Using optB88-vdW in SIESTA 5.4.2, we calculate the electron affinity of 10 films that contain oxygen one by one until we find an electron affinity of 2.393 eV within 0.100 eV. Before the calculations, all structures were relaxed with a different method, PBE. The table below lists the band gap for each candidate, taken from earlier calculations.

```
candidate          crystal structure                    film  band gap (eV)
BaLaGaO4(100)                   I4mm                   4.0 Å           2.64
Li2Nb2SeO5(10-11)                  –  9 Å, Se at the surface           2.02
LiLa2RuO6(010)                P2_1/c                  11.6 Å           0.34
Li2Nb2SO5(10-11)                   –   9 Å, S at the surface           2.36
BaWO4(001)                    I4_1/a                   9.7 Å           4.43
ZnSnO3(001)                     C2/m                  18.0 Å           1.16
Ta2O5(010)                      Cmmm                  19.7 Å           0.86
ZrGeO4(001)                   I4_1/a                  10.7 Å           3.50
MgZnO2(010)                       Cm                   8.3 Å           2.21
HfTiO4(001)                     C2/m                  13.0 Å           3.00
```

Previous results for films that contain oxygen indicate that the electron affinity is mostly smaller when the band gap is larger. That helps us choose among the candidates.

Our first candidate, ZnSnO3(001), gives 6.553 eV.

That is too high, so the next candidate has a larger band gap: BaWO4(001), with 4.43 eV. It gives 2.380 eV.

We have found the crystal we were looking for, after two runs.